Our aim is a volume per atom of 21.73 Å³ for AlP (zinc blende), within 0.04 Å³, by choosing the biaxial strain in the (001) plane. We find the right setting through GFN1-xTB calculations done with tblite. We are restricted here to a fixed set of settings, namely -2, -1, 0, +1 and +2 %.

The first run, at 0 %, gives 21.49 Å³. The result is too low. Physics helps with the next choice here: stretching a crystal usually gives it more volume. Following this, we move to +2 %, which gives 21.91 Å³. If we draw a straight line through the last two results, it meets the target near +1.1 %. We therefore run at +1 %, the closest available setting, and obtain 21.71 Å³. This value is close enough to the target, so the search is finished.

Let us collect the runs from this section in one table, keeping the order in which they were done.

| strain (%) | volume per atom (Å³) |
|---|---|
| 0 | 21.49 |
| 2 | 21.91 |
| 1 | 21.71 |